Using PBEsol in VASP 6.6.1, I calculate the Debye temperature of 14 crystals that contain sulfur one by one until one comes to 304 K, within 8 K. I list the known mean atomic mass for each candidate here.

\begin{tabular}{lrr}
\hline
candidate & structure & mean atomic mass (u) \\
\hline
Cd2SeS & I-42d & 83.96 \\
YTlTeS & C2/m & 113.24 \\
Li2CdSnS4 & I-42m & 46.66 \\
ZnCd2HgSe3S & Pm & 94.97 \\
Na3Y2InS6 & C2/m & 46.16 \\
Ga2CuPS2 & I-4m2 & 49.68 \\
Ca2SeS & P4/mmm & 47.80 \\
Ba3GeS4 & Pm-3m & 76.61 \\
Zn3Hg2SeS4 & Imm2 & 80.45 \\
HgPbS2 & P4/mmm & 117.98 \\
Ca3MgS4 & Pm-3m & 34.10 \\
Cd3HgSe3S & R3m & 100.85 \\
Zn3CdSeS3 & P3m1 & 60.46 \\
Pb4Te2SeS & Pmmm & 149.38 \\
\hline
\end{tabular}

I choose the candidates using a trend from earlier results: among crystals that contain sulfur, the Debye temperature is mostly lower where the mean atomic mass is higher.

I begin the search with Ga2CuPS2 and obtain 383 K. This is too high, so I take a crystal with a higher mean atomic mass next: Ba3GeS4, whose mean atomic mass is 76.61 u. It gives 263 K. From a linear estimate through the last two results, I expect the target near a mean atomic mass of 67.41 u. The closest remaining candidate is Zn3CdSeS3, at 60.46 u. It yields 284 K. After three runs, I have not found the crystal I am looking for. The results so far and the rule that guided the search put its mean atomic mass between 49.68 u and 60.46 u, but none of the candidates I have not yet tried falls in that range. The closest result was for Zn3CdSeS3, at 284 K.